Which of 11 crystals of space group P2 that contain silicon has a Young's modulus of 263.60 GPa, within 2.00 GPa? The Young's modulus is calculated with PET-OMAD-S in UPET, one candidate at a time. For each candidate, the volume per atom is already known from previous calculations:

| candidate | volume per atom (Å³) |
|---|---|
| Zr3WSi5Ge3 | 15.929 |
| Ti3WSi5Ge3 | 14.249 |
| ZrTaWSi6 | 14.505 |
| ZrTaVSi6 | 14.338 |
| Hf3WSi5Ge3 | 15.661 |
| ZrTiTaSi6 | 14.771 |
| ZrTaNbSi6 | 14.926 |
| ZrTiWSi6 | 14.361 |
| HfTiWSi6 | 14.239 |
| TiNbWSi6 | 13.791 |
| WMoSi4 | 13.263 |

Within crystals of space group P2 that contain silicon, the Young's modulus has mostly been lower where the volume per atom is larger, according to earlier results. This rule, limited to crystals of space group P2 that contain silicon, steers the choice of candidates.

1. The first candidate is ZrTiWSi6, with a Young's modulus of 265.98 GPa.
2. That is too high, so the next candidate has a larger volume per atom: ZrTaWSi6, with 14.505 Å³. It gives 286.90 GPa.
3. This is a step in the wrong direction. For ZrTaWSi6 the volume per atom did not predict the result well, which shows that other factors matter too. The search goes on. Since the result lies above the target, we turn to a crystal with a larger volume per atom. This is ZrTaNbSi6, at 14.926 Å³, and it gives 262.81 GPa.

This crystal meets the target of 263.60 GPa, and the search stops after three runs.